# Identifying a crystal with a prescribed ionisation energy among films that contain selenium

Which of 10 films that contain selenium has an ionisation energy of 4.672 eV, within a tolerance of 0.060 eV? To answer this, the ionisation energy of individual candidates is calculated in turn with PW91 in GPAW. Structural relaxation had been carried out beforehand with PBE, and the resulting structures were used without further change.

The band gap of each candidate is known from earlier calculations and is listed in the following table.

| candidate | crystal structure | film | band gap (eV) |
|---|---|---|---|
| Zn2TeSe(11-20) | R3m | 4.2 Å | 2.336 |
| Mg2SeS(11-20) | P3m1 | 6.2 Å | 2.954 |
| K2Au2GeSe4(010) | – | 10 Å, Se at the surface | 1.426 |
| ZnCdSeS(11-20) | P3m1 | 8.2 Å | 1.909 |
| Pb3TeSe2(100) | Immm | 4.5 Å | 1.199 |
| MgZn3Se2S2(11-20) | P3m1 | 10.0 Å | 2.154 |
| ZnCd2SeS2(010) | Imm2 | 6.2 Å | 1.553 |
| Ge2SnTe2Se(11-20) | P3m1 | 4.2 Å | 0.843 |
| K6Au6Ge3Te4Se8(010) | – | 10 Å, Te at the surface | 1.304 |
| GeSn2Te2Se(010) | P2_1/m | 8.7 Å | 0.652 |

Earlier results for films that contain selenium show that those with a larger band gap mostly also have a higher ionisation energy. This tendency guides the choice of candidates here. As the first candidate, ZnCd2SeS2(010) is calculated, yielding an ionisation energy of 5.732 eV. To lower the result, a candidate with a smaller band gap is selected, namely Ge2SnTe2Se(11-20) (0.843 eV). It yields 4.835 eV. The straight line defined by the last two results reaches the target at a band gap of approximately 0.714 eV. The next calculation is therefore made for GeSn2Te2Se(010), whose band gap of 0.652 eV is closest, and gives 4.491 eV. After three runs, the search ends without a match. The results so far, read together with the rule that guided the search, place the wanted crystal at a band gap between 0.652 eV and 0.843 eV. However, none of the remaining candidates falls within this interval. The closest result was that of Ge2SnTe2Se(11-20), at 4.835 eV, against a target of 4.672 eV.